Matching a required maximum zone-centre phonon frequency without LO shift within a set of crystals of four elements

The task is to pick out, from 14 crystals of four elements, a crystal whose maximum zone-centre phonon frequency without LO shift is 652.1 cm⁻¹ within 20.0 cm⁻¹. Candidates are run one after another with PET-OMAD-S in UPET 0.3.1.

Earlier calculations already give the mean nearest-neighbour distance of every candidate. Listed below.

```
candidate,structure,mean nearest-neighbour distance (Å)
Al2GaAs2P,I-4m2,2.4166
Ba3In2Cl2O5,I4/mmm,2.4350
Al4SbAsP2,I-42m,2.4355
Zn4SiPb3As8,C2,2.4533
CaHf2W2S6,P4/mmm,2.4983
TiNbWSi6,P2,2.5291
NbMo2CN2,P-6m2,2.1789
ZnPb2Te2S,P-3m1,2.8979
AlGa2AsP2,Imm2,2.3709
Hf2TiIrSi4,Pm,2.5034
Cd3Hg3SeS5,P3m1,2.5407
Sr2VInO6,P4/mmm,2.0892
Y2Sc2BN5,I4/mmm,1.9382
ScAlGa4N6,P3m1,1.9467
```

In earlier results for crystals of four elements, a lower maximum zone-centre phonon frequency without LO shift was mostly found together with a larger mean nearest-neighbour distance. This steers the choice.

1. Run 1: TiNbWSi6, with a maximum zone-centre phonon frequency without LO shift of 401.3 cm⁻¹.
2. Since the last result is too low, tried NbMo2CN2 (a smaller mean nearest-neighbour distance, 2.1789 Å) and got 661.6 cm⁻¹.

This crystal meets the target of 652.1 cm⁻¹. Search ended after two runs.